## Share of Ba replaced by Sr and the lattice parameter c of Ba3Sc2S6 (I4/mmm)

The target was a lattice parameter c of 24.6617 Å, within 0.0600 Å, for Ba3Sc2S6 (I4/mmm), to be reached by choosing the share of Ba replaced by Sr. The calculations were done with PBEsol in VASP 6.6.1. The settings open to the runs were limited to 0, 33.3, 66.7 and 100 %.

The starting point was 33.3 %, where the value came out as 24.3593 Å. Since the result was too low and a single run did not show the direction, 66.7 % was tried next. The value there was 23.8075 Å.

From the last two runs, a linear estimate placed the target near 15 %. The closest setting that could be used was 0 %, where the value was 24.7034 Å. That value was close enough to 24.6617 Å, and the search stopped there, having taken three runs.

Every run mentioned above appears in the table below, in the order it was made.

<table>
<tr><th>share replaced (%)</th><th>c (Å)</th></tr>
<tr><td>33.3</td><td>24.3593</td></tr>
<tr><td>66.7</td><td>23.8075</td></tr>
<tr><td>0</td><td>24.7034</td></tr>
</table>